**Screening of crystals of space group P6_3/mmc for a target minimum direct gap**

Calculations with PBEsol+D3(BJ) in GPAW are made, candidate by candidate, to find which of 12 crystals of space group P6_3/mmc reaches a minimum direct gap of 0.87 eV within 0.10 eV. The volume per atom of each candidate is known from earlier calculations and is listed below.

```
candidate	volume per atom (Å³)
LiAlO2	9.77
Li3N	8.13
MgS2	19.62
GaS	20.62
LiO	7.95
Li2S	14.75
GaCuO2	10.95
AlCuO2	9.83
GaSe	23.23
AlAuO2	11.01
GeC	16.94
AlAgO2	10.81
```

A trend is known from earlier results for crystals of space group P6_3/mmc: a larger volume per atom mostly goes with a smaller minimum direct gap. It is applied here to guide the choice.

A value of 2.13 eV is calculated for the first candidate, Li3N. As the last value lies above the target, Li2S, with a larger volume per atom of 14.75 Å³, follows. It yields 3.50 eV. The result for Li2S moved away from the target, against the rule of thumb, so the volume per atom is not all that counts. The search is continued. With the result too high, GaSe is calculated next, as its volume per atom of 23.23 Å³ is larger. The value obtained is 0.90 eV. The crystal sought is thereby found, and no further candidates are examined.